## Finding the biaxial strain in the (100) plane that gives BaSr2Ti3O9 (P4/mmm) a target density

We ask at which biaxial strain in the (100) plane the density of BaSr2Ti3O9 (P4/mmm) reaches 5.40 g/cm³, within 0.01 g/cm³. We answer this with LDA+U calculations in SIESTA. Calculations are available only at 0, +1, +2 and +3 %.

We start at 0 %. This gives 5.56 g/cm³.

The current result is too high. It is known that stretching a crystal usually lowers its density. This points to +2 %, which yields 5.40 g/cm³. It matches 5.40 g/cm³ within the tolerance. The search ends after two runs.